Matching a wanted effective hole mass within crystals of space group Immm

This search looks among 16 crystals of space group Immm for one whose effective hole mass is 0.57 mₑ within 0.06 mₑ, calculating candidates one by one with PBEsol in GPAW.

Values of the band gap from earlier calculations are available for all candidates and appear in the table that follows.

| candidate | band gap (eV) |
|---|---|
| Tl2BiAsCl8 | 1.1 |
| K3Na2Cl5 | 4.9 |
| Hf3TiO8 | 2.6 |
| Na2PtS2 | 0.6 |
| Si2GeSnO8 | 2.4 |
| Si3SnO8 | 3.6 |
| CsO | 1.7 |
| GaSnCl5 | 1.0 |
| Hf2GeSnO8 | 1.9 |
| Mg2SnS3 | 0.9 |
| CaMg3H8 | 2.5 |
| Hf2TiSnO8 | 1.9 |
| GeSn3O8 | 1.0 |
| MgPb2Se2S | 0.5 |
| HfGeSn2O8 | 1.4 |
| TiSi3O8 | 1.8 |

Among crystals of space group Immm, a larger band gap has mostly gone with a larger effective hole mass in earlier results, which helped direct the search.

For the first candidate, Si2GeSnO8, the calculation gives 1.31 mₑ.

This is too high, so a crystal with a smaller band gap comes next: Mg2SnS3, whose band gap is 0.9 eV. It gives 0.22 mₑ.

The straight line through the last two points reaches the target at a band gap near 1.4 eV, and HfGeSn2O8, whose band gap of 1.4 eV is closest among those left, yields 1.59 mₑ.

The value exceeds the target, so the next candidate has a smaller band gap. This is GaSnCl5, with 1.0 eV, and it gives 0.58 mₑ.

That places it within the tolerance, and the search concludes after four runs.